## ZnCl2 (single layer): finding the biaxial strain in its plane that gives the wanted minimum direct gap

At which biaxial strain in its plane does the minimum direct gap of ZnCl2 (single layer) come to 5.12 eV, within 0.01 eV? We run PBEsol+U calculations in VASP to find out. At present the workflow accepts just the settings -0.75, 0, +0.75 and +1.5 %.

We start at +1.5 % and get 5.00 eV.

At the outermost setting the first run gives a value that is too low. The remaining candidates all lie on one side, and the next run, with +0.75 %, gives 5.04 eV.

A straight line through the last two runs reaches the target at about -0.75 %. The nearest available setting is -0.75 %, and it gives 5.12 eV.

This lies within the tolerance, and the search closes after three runs.

The table below lists all runs described above, in the order in which we made them.

```
strain (%)	minimum direct gap (eV)
1.5	5.00
0.75	5.04
-0.75	5.12
```